**Finding a crystal with the right density among crystals of space group C222**

Which of these 12 crystals of space group C222 has a density of 4.3 g/cm³? We accept anything within 0.1 g/cm³ and check candidates one by one with PBEsol calculations in VASP.

To guide the choice we have the mean atomic mass for all candidates, as listed here.

| candidate | mean atomic mass (u) |
|---|---|
| TiSi2O6 | 22.23 |
| ZnBe2H6 | 9.94 |
| TiGe2O6 | 32.12 |
| Y2Sc5GaN8 | 36.52 |
| Ti8CN3 | 36.41 |
| ZrHf2GeO8 | 54.07 |
| Ti4GeSnO12 | 31.93 |
| Al6BiSbAs4 | 66.03 |
| TiNb2VO8 | 34.38 |
| Ti2NbMoO8 | 34.38 |
| Ti3GeO8 | 28.69 |
| TiSn2O6 | 42.36 |

Earlier results give a useful rule for crystals of space group C222: where the mean atomic mass is higher, the density is mostly higher as well. We let this guide the choice.

First up is ZrHf2GeO8, with a density of 6.9 g/cm³. Too high. Ti3GeO8, whose mean atomic mass is 28.69 u, is lower in mean atomic mass and gives 4.3 g/cm³. This is the one, so we stop the search here.